The aim is to find the pressure at which the band gap of Sr3SiS (P3m1) reaches 0.508 eV, within 0.005 eV. This is determined by calculations with PBEsol in VASP. The runs are restricted to the settings 0, 1, 2 and 4 GPa.

Starting at 0 GPa gave 0.518 eV. A value that was too high was obtained with the first run, which used an extreme setting. Settings on one side only are left to be tried. 2 GPa was run next and yielded 0.465 eV.

The target lies between the results at 0 GPa and 2 GPa, so 1 GPa, between the two, was tried next. It gave 0.506 eV. The target of 0.508 eV is thereby met within the tolerance, and the search was stopped.